**The lattice parameter c of YAl3N4 (Cmmm) as a function of share of Al replaced by In**

The question for YAl3N4 (Cmmm) is at which share of Al replaced by In its lattice parameter c reaches 3.064 Å, within 0.020 Å. We answer it with PET-OMat-S calculations in UPET 0.3.1. The calculations can only be run at the following settings: 0, 33.3, 66.7 and 100 %.

At 33.3 %, the starting point, the result is 3.227 Å.

Too high, then. To learn which way to go, a second run is made at 0 %, and it gives 3.070 Å.

This result is close enough to the target of 3.064 Å, and the search stops after two runs.